Calculations with PET-MAD-S 1.6 in UPET 0.3.1 serve to determine the strain along [001] under uniaxial stress at which Mg2Cd2Te3Se (Amm2) reaches a volume per atom of 32.56 Å³, within 0.01 Å³. Calculations can be carried out only at the following settings: -1, 0, +1 and +2 %.

A first run at 0 % yields 32.61 Å³. At this stage the value is too high. Given that stretching a crystal usually gives it more volume, -1 % is the setting to try next, and it gives 32.56 Å³. The search is complete, since this value is within the tolerance.